The question is which of 14 crystals of space group P4/mmm has a transverse speed of sound of 3.7 km/s, within 0.1 km/s. The transverse speed of sound is calculated for one candidate at a time with PBEsol in the unnamed code.

Earlier calculations give the mean nearest-neighbour distance of each candidate. The table lists these values.

```
candidate   mean nearest-neighbour distance (Å)
SiGePb6O2                                2.6647
Y2Sc5GaN8                                2.2132
Ti2CoW                                   2.6178
Al3NiAg2                                 2.6243
LaNdS2                                   2.8732
TaAl3Ni2                                 2.5315
TaAl2Rh                                  2.7503
Li5ZrAs2N                                2.2397
Ta3AlRu2                                 2.7337
CuRu3                                    2.6189
Zn2In2Se3S                               2.7414
Y3Zn2Au                                  3.0431
ZnNiRu2                                  2.5782
ZnPbSeS                                  2.7502
```

For crystals of space group P4/mmm, the mean nearest-neighbour distance and the transverse speed of sound tend to move in opposite directions. A larger mean nearest-neighbour distance usually means a lower transverse speed of sound. The search uses this pattern. The first candidate is CuRu3. Its transverse speed of sound comes out as 3.4 km/s. The value is too low. The search moves to a smaller mean nearest-neighbour distance. For TaAl3Ni2, with 2.5315 Å, the result is 3.3 km/s. The result for TaAl3Ni2 moved away from the target. This runs against the rule of thumb. So the mean nearest-neighbour distance is not all that counts. The search goes on. A result that is too low calls for a smaller mean nearest-neighbour distance. The candidate Li5ZrAs2N has 2.2397 Å. It yields 3.6 km/s. This crystal meets the target of 3.7 km/s. The search ends here.